Pressure required for a target lattice parameter a in NiHg4 (Im-3m)

Target: a lattice parameter a of 5.983 Å for NiHg4 (Im-3m), within 0.007 Å. Parameter: pressure. Method: r2SCAN in VASP. Settings other than 0, 1.5, 3, 4.5 and 6 GPa cannot be run.

The first run, at 1.5 GPa, gives 6.056 Å. Pressure usually shortens the lattice parameters, and the value so far is too high. The next run accordingly uses 3 GPa and yields 6.018 Å. The linear estimate is 4.4 GPa. The next run is therefore at 4.5 GPa, and it gives 5.984 Å. This meets the target of 5.983 Å within the tolerance, and the search stops here.